## Data on crystals that contain boron: selection by maximum zone-centre phonon frequency without LO shift

Among 16 crystals that contain boron, a crystal with a maximum zone-centre phonon frequency without LO shift of 901.13 cm⁻¹, within 40.00 cm⁻¹, is sought. Calculations with PET-OMat-S+D3(BJ) in UPET are carried out for one candidate after another. The following table gives the known mean atomic mass of each candidate.

| candidate | mean atomic mass (u) |
|---|---|
| AlB5P3N3 (C2) | 18.00 |
| Sc2In2BN5 (Cm) | 40.04 |
| InB3N4 (Imm2) | 25.41 |
| B3As3N8 (Pm) | 26.38 |
| B2PN (Amm2) | 16.65 |
| Al2BAsP2 (I-4m2) | 33.61 |
| AgBS2 (I-42d) | 45.70 |
| AlBPN (P-6m2) | 20.69 |
| B2PN (Cm) | 16.65 |
| MgB2I8 (P-3m1) | 96.47 |
| GaB5P3N3 (Amm2) | 21.56 |
| AlGa2BN4 (Pm) | 29.16 |
| AlB5P3N3 (Amm2) | 18.00 |
| B2PN (C2/m) | 16.65 |
| GaBP2 (R3m) | 35.62 |
| InBN2 (P-4m2) | 38.41 |

For crystals that contain boron, earlier results indicate that the maximum zone-centre phonon frequency without LO shift mostly falls as the mean atomic mass rises. Candidates were therefore chosen on this basis.

AlB5P3N3 (Amm2) is calculated first. A maximum zone-centre phonon frequency without LO shift of 1563.80 cm⁻¹ is obtained. The last value lies above the target. Moving to a higher mean atomic mass, AgBS2 (45.70 u) is calculated, and 650.43 cm⁻¹ is obtained. The straight line through the two latest results indicates a mean atomic mass of about 38.10 u. Among those left, InBN2, at 38.41 u, is nearest. It yields 883.80 cm⁻¹. The target 901.13 cm⁻¹ is thereby met, so this crystal was taken as the one looked for.